# Searching crystals of space group Immm for a crystal with a given transverse speed of sound

Target: a transverse speed of sound of 3.2 km/s, within 0.1 km/s, among 12 crystals of space group Immm. Each candidate is calculated with MACE-MPA-0 in MACE, one after the other. For all candidates, the mean atomic mass is known beforehand:

```
candidate    mean atomic mass (u)
CoRu2Si6                     47.7
SiSn3O8                      42.7
Ba2Sn3                      126.2
Zr2AlSi2                     53.1
Hf3Ti2C5                     69.1
Ir3SiO8                      61.1
Sr3Cu2O5                     47.0
BaSrCu6O8                    45.9
Mn3Ga4                       63.4
Ca2Mg2CdO5                   32.1
Nb3RuO8                      42.3
Ni6Cu2AuSn3                  86.0
```

The choice of candidate follows a trend from earlier results for crystals of space group Immm: where the mean atomic mass is higher, the transverse speed of sound is mostly lower. The search starts with Mn3Ga4, which gives 2.3 km/s. Since the value is below the target, a crystal with a lower mean atomic mass is chosen next. This is Nb3RuO8, at 42.3 u, and it gives 3.5 km/s. The linear estimate from the last two results is a mean atomic mass of about 47.6 u. The closest remaining candidate is CoRu2Si6, with 47.7 u. It gives 3.3 km/s. This crystal meets the target of 3.2 km/s, found after three runs.